The task is to find the biaxial strain in the (001) plane at which the strain normal to the plane of Sr2NbAlO6 (P4/mmm) reaches 0.47 %, within 0.10 %. We answer this with LDA calculations in Quantum ESPRESSO. The settings we are able to run are -1.6, -0.8, +0.8 and +1.6 %, and no others.

Starting at +0.8 %, we obtain -0.51 %. It helps to remember that a crystal that is stretched in a plane usually gets thinner across it. Our value is too low, so -1.6 % is the next setting on the right side, and it gives 1.13 %. From the last two runs, a linear estimate puts the target at roughly -0.63 %. We run at -0.8 %, as close as we can get, and obtain 0.54 %. This is within the tolerance of the target, so the search stops here.